Searching crystals that contain hafnium for a given density

Here's a search through 10 crystals that contain hafnium for a density of 8.3 g/cm³ (tolerance 0.2 g/cm³). Each density is a PET-OMAD-S+D3(BJ) calculation in UPET, done one candidate at a time. For each candidate, the mean atomic mass is already available:

| candidate | structure | mean atomic mass (u) |
|---|---|---|
| Zr3HfO8 | Pmm2 | 48 |
| Hf2GeN4 | I-42d | 69 |
| BaSrHf2O6 | Fm-3m | 68 |
| HfTi3O8 | P2 | 38 |
| HfWO5 | I4mm | 63 |
| HfSiO4 | I4_1/a | 45 |
| Li8HfO6 | R-3 | 22 |
| HfTiO4 | P2_12_12 | 48 |
| HfSe2 | Pa-3 | 112 |
| HfRhAs | half-Heusler | 119 |

Looking at earlier results for crystals that contain hafnium, those with a higher mean atomic mass tend to have a higher density. I used that to pick candidates.

I started with Hf2GeN4, which gives 9.4 g/cm³.

That's above the target. Next is HfTiO4, whose mean atomic mass is lower at 48 u, and it gives 7.4 g/cm³.

Drawing a straight line through the previous two points, the target should be near a mean atomic mass of 57 u. The nearest remaining candidate is HfWO5, at 63 u, which gives 5.5 g/cm³.

HfWO5 went in the opposite direction to what the mean atomic mass suggested, so the mean atomic mass is only a rough guide. Since the result is below the target, I picked a crystal with a higher mean atomic mass, BaSrHf2O6 with 68 u, and got 8.2 g/cm³.

This one meets the target of 8.3 g/cm³, so the search ends here after four runs.